Among 13 films with (010) faces, I'm looking for one whose density of states near the Fermi level comes to 0.674 states/eV per atom, within 0.010 states/eV per atom. Method: PBE in SIESTA, one candidate per run. The table lists the mean nearest-neighbour distance of each candidate, known from previous calculations.

| candidate | crystal structure | film | mean nearest-neighbour distance (Å) |
|---|---|---|---|
| TiIrSi2(010) | P2_1/m | 6.0 Å | 2.435 |
| NiPtSiGe(010) | P2_1/m | 5.4 Å | 2.343 |
| Ti2PdPtSi4(010) | – | 13 Å, Pd at the surface | 2.511 |
| TiTaNbC3(010) | Imm2 | 6.6 Å | 2.151 |
| WMo(010) | Cmmm | 13.5 Å | 2.700 |
| HfTiN2(010) | Pmmn | 4.4 Å | 2.148 |
| CoNi2PtSi4(010) | – | 12 Å, Co at the surface | 2.292 |
| Si2GeSnC2(010) | Cm | 5.2 Å | 2.012 |
| Ti2NiPtSi4(010) | – | 13 Å, Ni at the surface | 2.459 |
| Ni2SiGe(010) | P2_1/m | 8.5 Å | 2.300 |
| NbWMo(010) | Fmm2 | 11.4 Å | 2.735 |
| TaAl(010) | Cmmm | 19.0 Å | 2.807 |
| NiPdGe2(010) | Pmn2_1 | 11.3 Å | 2.464 |

Among films with (010) faces, a larger mean nearest-neighbour distance has mostly gone with a higher density of states near the Fermi level in earlier results, so the search uses that as a guide.

Candidate 1 is Ni2SiGe(010), with a density of states near the Fermi level of 0.449 states/eV per atom.

Too low. Going to a larger mean nearest-neighbour distance, I picked WMo(010) (2.700 Å), which gives 0.679 states/eV per atom.

This result fits, so this crystal is the answer and the search ends.